Among 10 crystals that contain gallium, the one with an effective hole mass of 0.347 mₑ is to be found, to within 0.008 mₑ. The candidates are calculated one at a time in VASP 6.6.1 with PBE+D3. For the relaxation of the crystal structures, which was done before these calculations, PBE+D3(BJ) had been used. The band gap of each candidate is known from earlier calculations and is listed in the following table.

```
candidate	band gap (eV)
GaIn3Se2S2 (Pm)	0.540
Ga4TeSe2S (P3m1)	0.335
GaIn3S4 (Pm)	0.822
Ga6Se5S (Cm)	0.867
GaInS2 (P-6m2)	1.040
GaInSeS (P3m1)	0.686
Ga4SeS3 (P3m1)	1.327
GaIn3Se3S (Pm)	0.465
GaIn3Se4 (P3m1)	0.350
GaIn3SeS3 (Pm)	0.699
```

In earlier results for crystals that contain gallium, crystals with a larger band gap mostly showed a larger effective hole mass. Candidates are therefore picked with this trend in mind.

First, GaIn3SeS3 is calculated, and a value of 0.241 mₑ is found. A larger band gap should bring the value up, so GaInS2 is chosen, with 1.040 eV. Its result is 0.352 mₑ. The target, 0.347 mₑ, is met within the tolerance, so the search ends with this crystal after two runs.